The question: at which biaxial strain in the (100) plane does the mean nearest-neighbour distance of Cd3PbSe4 (Cm) reach 2.6558 Å, within 0.0020 Å? Calculations with PET-OMat-S+D3(BJ) in UPET answer it. Runs are available only at -2.4, -1.2, 0, +1.2 and +2.4 %.

The starting point is +2.4 %. There the value is 2.6944 Å. At this point the value is too high. A known fact helps here: stretching a crystal usually moves its atoms apart. It points the search toward 0 %. The value for 0 % is 2.6759 Å. A linear estimate from the last two runs points to about -2.6 %. The closest setting we can use is -2.4 %. The result there is 2.6559 Å. The result is close enough to 2.6558 Å. The search is complete after three runs.

Here is the full list of runs, in the order in which they were made.

```
strain (%)	mean nearest-neighbour distance (Å)
2.4	2.6944
0	2.6759
-2.4	2.6559
```